A computational search of crystals of two elements for a specified density

This search targets a density of 5.4 g/cm³, within 0.1 g/cm³, among 12 crystals of two elements. Each candidate is calculated separately with PBE in the unnamed plane-wave code. The following table gives the known mean atomic mass of every candidate.

```
candidate	mean atomic mass (u)
Na7Bi (Fm-3m)	46.2
SiC (Pm)	20.0
Se3S2 (R-3m)	60.2
Ga3P (P4/mmm)	60.0
As2Te (P4_2/mmc)	92.5
AlO (wurtzite)	21.5
Sn2F3 (R-3c)	58.9
ScBr (WC type)	62.4
WSe (rock salt)	131.4
SiB6 (R3m)	13.3
NaP2 (fluorite)	28.3
Sc3C (P6_3/mmc)	36.7
```

The choice of the next candidate follows a trend seen in earlier results for crystals of two elements: a higher mean atomic mass mostly accompanies a higher density.

We start with WSe, which gives 12.2 g/cm³.

This is too high, so a crystal with a lower mean atomic mass follows: Na7Bi, with 46.2 u. It gives 2.3 g/cm³.

A straight line through the last two results puts the target at a mean atomic mass of about 72.9 u. Of the remaining candidates, ScBr comes nearest (62.4 u) and gives 4.9 g/cm³.

The result falls short of the target. We turn to As2Te, whose mean atomic mass is higher at 92.5 u, and obtain 5.4 g/cm³.

After four runs, this crystal is identified as the one sought.